# Target density within a set of crystals of three elements

The aim is to find which of 10 crystals of three elements has a density of 4.98 g/cm³, to within 0.30 g/cm³. The density is calculated for one candidate at a time with PET-OMat-S in UPET.

Each candidate's mean atomic mass is known beforehand and is given in the table below.

<table>
<tr><th>candidate</th><th>mean atomic mass (u)</th></tr>
<tr><td>Lu2Pd2Pb (P4/mbm)</td><td>154</td></tr>
<tr><td>CoNiTe2 (R-3m)</td><td>93</td></tr>
<tr><td>Al2GaTe3 (C2/m)</td><td>84</td></tr>
<tr><td>ZnWO4 (P2/c)</td><td>52</td></tr>
<tr><td>Cu2PbS2 (I4/mmm)</td><td>80</td></tr>
<tr><td>Cu6TeS5 (P3m1)</td><td>56</td></tr>
<tr><td>Ga2CuPt (P4/mmm)</td><td>100</td></tr>
<tr><td>Sn2Pb3S5 (C2/m)</td><td>102</td></tr>
<tr><td>TaSi4C5 (Cm)</td><td>35</td></tr>
<tr><td>Ag3Au3Sb2 (R3m)</td><td>145</td></tr>
</table>

Previous results show a tendency, within crystals of three elements, for a higher mean atomic mass to go with a higher density. This informs the order in which candidates are examined.

1. Al2GaTe3 is taken first, and its density is 5.46 g/cm³.
2. Since the result is above the target, Cu2PbS2 is chosen next for its lower mean atomic mass of 80 u. Its result is 7.30 g/cm³.
3. Cu2PbS2 does not follow the expected trend: its result is further from the target. The mean atomic mass alone is therefore not a reliable guide, and the search carries on. With the value above the target, a candidate with a lower mean atomic mass is needed, and Cu6TeS5 (56 u) gives 4.95 g/cm³.

That matches the target of 4.98 g/cm³ to within tolerance, so this crystal is the one sought, found after three runs.